### Searching crystals of space group P-62m for a given elastic constant C33

Calculations with PET-OMAD-S, run in UPET 0.3.1, are made one candidate at a time to find which of 11 crystals of space group P-62m reaches an elastic constant C33 of 37.84 GPa, within 8.00 GPa. The table lists the volume per atom of each candidate, taken from earlier calculations.

| candidate | volume per atom (Å³) |
|---|---|
| Re3P2S3 | 14.56 |
| Hf3Bi2S3 | 23.33 |
| Re3Sb2S3 | 17.71 |
| Pt6Si2Ge | 14.64 |
| Re3As2S3 | 15.75 |
| TaMoSi | 15.02 |
| Re3Bi2S3 | 19.04 |
| BaI2 | 40.16 |
| La8Se | 32.47 |
| BaNaP | 27.68 |
| Mg4PI5 | 34.00 |

Earlier results indicate that, for crystals of space group P-62m, the elastic constant C33 is mostly lower where the volume per atom is larger. The choice of candidates follows this pattern.

1. Calculating Hf3Bi2S3 first gives an elastic constant C33 of 93.06 GPa.
2. The result lies above the target. The next candidate therefore has a larger volume per atom: BaNaP, at 27.68 Å³, which gives 67.68 GPa.
3. A linear estimate based on the last two results points to a volume per atom of about 32.79 Å³, and La8Se, the nearest remaining candidate at 32.47 Å³, yields 40.91 GPa.

That matches the target of 37.84 GPa, so this is the crystal that was sought.